## Screening crystals of three elements for a chosen value of band gap

The question is which of 11 crystals of three elements has a band gap of 0.79 eV to within 0.03 eV. The band gap is obtained candidate by candidate from HSE03 calculations in VASP. The geometries were taken from an earlier relaxation with PBE+D3(BJ), a method different from the one used here.

The mean atomic mass is already known for every candidate and is listed below:

| candidate | mean atomic mass (u) |
|---|---|
| W3MoS8 (P-6m2) | 75.33 |
| CdSnS3 (R-3) | 65.46 |
| In2TeSe (R3m) | 109.05 |
| LuYCl6 (C2) | 59.57 |
| GaIn3Se4 (Pm) | 91.26 |
| NbBiBr8 (C2/m) | 94.11 |
| ZrSeS (P3m1) | 67.42 |
| GaInSe2 (P-6m2) | 85.62 |
| PtSn2S6 (P-3m1) | 69.43 |
| Hf5Se8S2 (P-3m1) | 105.89 |
| NbBiI8 (C2/m) | 131.71 |

To decide which candidate to try, we rely on earlier results for crystals of three elements, in which those with a higher mean atomic mass mostly have a smaller band gap.

The search starts with NbBiI8, for which the result is 0.49 eV. The result is too low, so we pick In2TeSe, which has a lower mean atomic mass of 109.05 u. Its calculation gives 0.48 eV. The result for In2TeSe does not follow the expected trend and lies further from the target. So the mean atomic mass is not all that counts, and the search goes on. Since the result is below the target, we turn to a crystal with a lower mean atomic mass, namely Hf5Se8S2 (105.89 u). It gives 0.77 eV. This is the crystal we were looking for, so the search ends here after three runs.